Calculations with r2SCAN+rVV10+SOC in the unnamed plane-wave code seek the thickness of a film with (10-10) faces at which the density of states near the Fermi level of Ti3Al2Mo (P-3m1) equals 1.228 states/eV per atom, within 0.030 states/eV per atom. The crystal structures had been relaxed with r2SCAN before these calculations. Calculations are available only at 3.9, 7.7, 11.6 and 15.4 Å.

A first calculation at 15.4 Å yields 0.586 states/eV per atom. A result that is too low at an extreme setting leaves settings on one side only. The search therefore continued with 7.7 Å. This run gave 0.831 states/eV per atom. The value moved toward the target but did not reach it. So 3.9 Å is tried next. It gives 1.216 states/eV per atom. The result lies within the tolerance. No further runs were needed.